For Al2CoAg (Heusler), the pressure is sought at which the lattice parameter a equals 6.00 Å within 0.01 Å. The search uses PET-OMat-S as implemented in UPET 0.3.1. Runs may be carried out at 0, 2.5, 5, 7.5 and 10 GPa, and at no other settings.

A first calculation at 0 GPa returns 6.07 Å. It is known that pressure usually shortens the lattice parameters. With the present value too high, the search therefore moves to 5 GPa, which returns 6.00 Å. The target is reached to within tolerance, and the search ends.